### Finding the share of Te replaced by S that gives ZnTe (zinc blende) the wanted density

For ZnTe (zinc blende), the density should come to 5.690 g/cm³, within 0.080 g/cm³, and the task is to find the share of Te replaced by S that does this. Calculations are made with PET-OMAD-S in UPET. The calculations can be set up at 0, 25, 50, 75 and 100 %, and at no other settings.

I start at 100 %, which gives 4.208 g/cm³. Only one direction is open now. The first run used the setting at the edge of the range and fell short, so the next run uses 50 %. Its result is 5.159 g/cm³. From the last two runs, a linear estimate gives 22 %. The closest setting available is 25 %, and it gives 5.477 g/cm³. A straight line through the last two runs reaches the target at about 8 %. The nearest available setting is 0 %, which gives 5.720 g/cm³. The target of 5.690 g/cm³ is now met within the tolerance, so the search ends after four runs.